**Searching crystals of four elements for a chosen maximum zone-centre phonon frequency without LO shift**

Among 11 crystals of four elements, we look for a maximum zone-centre phonon frequency without LO shift of 612.32 cm⁻¹ with a tolerance of 20.00 cm⁻¹. The maximum zone-centre phonon frequency without LO shift of each candidate is calculated with PET-OMat-S in UPET 0.3.1, one at a time.

The following table gives the bulk modulus of the candidates, taken from earlier calculations.

```
candidate           bulk modulus (GPa)
In4CuAuSn4 (C2)                     48
Hg2SnTe2Se (P-3m1)                  43
ZnGeAsP (R3m)                       59
In6Sb3As2P (P3m1)                   42
BaSrIn4P4 (P-3m1)                   48
Al5AsP3N (Cm)                       86
TiTaNbSi6 (P2)                     164
ZnSnSbP (Pmm2)                      49
Ba2MgHgO4 (P4/mmm)                  51
TaMo3CN (Cm)                       254
Ta2Nb3CN4 (Amm2)                   314
```

Among crystals of four elements, a higher bulk modulus mostly goes with a higher maximum zone-centre phonon frequency without LO shift, as earlier results show. We use this to choose among the candidates.

The first calculation is for ZnSnSbP and gives 275.28 cm⁻¹. Too low. Following the rule of thumb, we pick TaMo3CN, with a higher bulk modulus of 254 GPa. The result is 644.33 cm⁻¹. The result is above the target. The next choice is a crystal with a lower bulk modulus: Al5AsP3N, at 86 GPa. It gives 626.08 cm⁻¹. No further crystals need to be checked, because this result is within the tolerance. This crystal is the one that was looked for.